Our task is to find the biaxial strain in the (001) plane for which the minimum direct gap of ScPO4 (I4_1/amd) comes to 4.56 eV, allowing a deviation of 0.01 eV. The calculations are done with PBE in VASP. The available settings are -1, 0, +1 and +2 %. Any answer therefore has to be one of these values.

A first run at 0 % returns 4.72 eV.

That is higher than we want. One run alone does not show which way the setting should change, so a second run follows at -1 %, giving 4.82 eV.

From a linear estimate based on the last two runs, about +1.6 % should reach the target. The closest setting available is +2 %, giving 4.55 eV.

The value is within the tolerance, which completes the search after three runs.

All runs mentioned so far appear below, listed in the order they were made.

```
strain (%)  minimum direct gap (eV)
0                              4.72
-1                             4.82
2                              4.55
```